## Searching crystals of space group Fmm2 that contain selenium for a given band gap

In this exercise we search among 11 crystals of space group Fmm2 that contain selenium for one whose band gap is 0.36 eV within 0.06 eV. Each candidate is calculated in turn with PBEsol in GPAW. The mean nearest-neighbour distance of every candidate is already known from earlier calculations, and the values are collected in the following table.

| candidate | mean nearest-neighbour distance (Å) |
|---|---|
| Ga2Au2Te3Se | 2.6396 |
| CdCu2SiSe2S2 | 2.2755 |
| MnIn2AgSe2S2 | 2.4450 |
| Ga2Tl2TeSe2S | 2.6176 |
| Ga2In2TeSe3 | 2.6585 |
| Ga2Ag2Te3Se | 2.6610 |
| Li2Ga2TeSe3 | 2.4771 |
| Na2Ga2Te3Se | 2.7468 |
| Mg3ZnSe2S2 | 2.4146 |
| Mg2Zn2Te3Se | 2.5645 |
| Ga2In2Te3Se | 2.7382 |

Earlier results for crystals of space group Fmm2 that contain selenium show that mean nearest-neighbour distance and band gap mostly move in opposite directions, so that a larger mean nearest-neighbour distance tends to go with a smaller value of band gap. We use this to guide the choice among the candidates.

The first candidate is Mg3ZnSe2S2, and its band gap comes out as 2.38 eV.

The value lies above the target, so the next candidate should have a larger mean nearest-neighbour distance. We take Na2Ga2Te3Se, with 2.7468 Å, and obtain 0.38 eV.

This is the crystal we were looking for, and it took two runs to find it.